Sought: the biaxial strain in the (001) plane that brings the density of Ge7Sn (Pmm2) to 5.12 g/cm³, within 0.01 g/cm³. Each run uses GFN1-xTB in tblite. The available settings are -1.6, -0.8, 0, +0.8 and +1.6 %. No other setting can be run.

First, 0 %: the run gives 5.16 g/cm³. It is known that stretching a crystal usually lowers its density. Because the current value is too high, the next run used +1.6 % and obtained 5.07 g/cm³. A linear estimate puts the target at roughly +0.71 %, so the next run is at +0.8 %, the closest setting. It gives 5.12 g/cm³. This is within the tolerance. The search is complete after three runs.